Among 8 films that contain selenium, the one with an ionisation energy of 4.448 eV, within 0.060 eV, is sought. The ionisation energy is calculated for one candidate at a time with PW91 in SIESTA 5.4.2. All calculations were performed on structures previously relaxed with PBEsol. The candidates are listed below together with their band gap, taken from earlier calculations.

```
candidate	crystal structure	film	band gap (eV)
GaCuSe2(110)	I-42d	7.9 Å	1.272
Pb5TeSeS3(11-20)	R3m	6.4 Å	0.616
AlInSe3(11-20)	R3c	6.6 Å	0.741
CsRbSe(100)	P4/nmm	8.6 Å	1.696
Sn2SeS3(110)	Imm2	10.5 Å	0.648
Mg2Zn3Se2S3(11-20)	R3m	5.9 Å	2.980
Pb5Te2Se2S(11-20)	R3m	6.6 Å	0.565
Cd5SeS4(11-20)	R3m	8.3 Å	1.833
```

Among films that contain selenium, earlier results indicate that the ionisation energy is mostly higher where the band gap is larger. This trend was used in selecting candidates.

1. Starting with AlInSe3(11-20), a value of 5.614 eV is obtained.
2. Since the value is too high, the search moves to a smaller band gap. For Pb5Te2Se2S(11-20), with 0.565 eV, 4.463 eV is obtained.

This crystal is thus the one sought, and no further candidates were calculated. In total, two runs were made.